To find a crystal among 9 crystals of three elements with a band gap of 3.0 eV, within 0.3 eV, the candidates were calculated one by one with G0W0@PBEsol, using VASP 6.6.1. The crystal structures had been relaxed with PBEsol before these calculations were made. The search made use of the mean atomic mass, known for every candidate, as listed in the following table.

| candidate | mean atomic mass (u) |
|---|---|
| SnPbO3 (cubic perovskite) | 74.78 |
| BPO4 (I-4) | 17.63 |
| B2SbAs (P-4m2) | 54.58 |
| MgPbSe2 (R-3m) | 97.36 |
| GaBP2 (P-4m2) | 35.62 |
| TiSiO4 (Cmmm) | 23.32 |
| KZnF3 (cubic perovskite) | 32.29 |
| SiGeO4 (Cmmm) | 27.45 |
| TiGeO4 (P6_3mc) | 30.75 |

Among crystals of three elements, earlier results had shown that a higher mean atomic mass was mostly accompanied by a smaller band gap. I used this to choose the next candidate.

First, MgPbSe2 was calculated, with a result of 1.3 eV.

As the result lay below the target, SnPbO3 was taken next for its lower mean atomic mass of 74.78 u, and it gave 2.8 eV.

This was the crystal that had been sought, and the search ended there.